### Searching crystals of four elements for a chosen Young's modulus

Using optB88-vdW in CP2K, we calculate the Young's modulus of 11 crystals of four elements one at a time until one reaches 33.6 GPa, within 2.0 GPa. For each candidate, the table below lists the mean nearest-neighbour distance obtained in earlier calculations.

| candidate | mean nearest-neighbour distance (Å) |
|---|---|
| AlIn2Sb2P (I-4m2) | 2.6692 |
| WMoSe2S2 (P3m1) | 2.4716 |
| Al3GaSb3P (R3m) | 2.5435 |
| ZnGeSbP (I2_12_12_1) | 2.4942 |
| AlGaInAs3 (P3m1) | 2.5244 |
| CsGeI2Br (Pmmm) | 3.1484 |
| AlGaSbP (Pmm2) | 2.4960 |
| AlGaSbAs (P3m1) | 2.5560 |
| AlInAsP (P3m1) | 2.5037 |
| AlInSbAs (P3m1) | 2.5927 |
| AlGaInSb3 (P3m1) | 2.7347 |

For crystals of four elements, earlier results indicate that the Young's modulus is mostly lower where the mean nearest-neighbour distance is larger. This relation helps in choosing which candidate to try. Starting with ZnGeSbP, we obtain a Young's modulus of 78.3 GPa. Being above the target, this result leads us to AlGaInSb3, which has a larger mean nearest-neighbour distance of 2.7347 Å. The calculation returns 60.0 GPa. Fitting a straight line to the last two results places the target at a mean nearest-neighbour distance of about 3.0817 Å. Among those left, CsGeI2Br with 3.1484 Å comes closest, and the calculation returns 24.8 GPa. Taken together, the results so far and the rule that guided the search place the wanted crystal at a mean nearest-neighbour distance between 2.7347 Å and 3.1484 Å. None of the untried candidates falls in that range, so the search ends here without a match. The closest result came from CsGeI2Br, with 24.8 GPa.